Matching the volume per atom of NiPd2RuSi4 (Pm) to a target value through the strain along [010] under uniaxial stress

Calculations with PBEsol in SIESTA 5.4.2 are used to find the strain along [010] under uniaxial stress at which NiPd2RuSi4 (Pm) has a volume per atom of 13.514 Å³, to within 0.005 Å³. No settings other than -1, -0.5, 0, +0.5 and +1 % were considered in the runs.

Starting at +0.5 %, a value of 13.594 Å³ is obtained. The result is too high, and stretching a crystal usually gives it more volume. The next setting is therefore 0 %, for which 13.569 Å³ is obtained.

The target is estimated at about −1.10 % by a straight line through the last two points. A run at −1 %, the nearest available setting, gives 13.515 Å³. With this, the tolerance is satisfied. In total, three runs were made.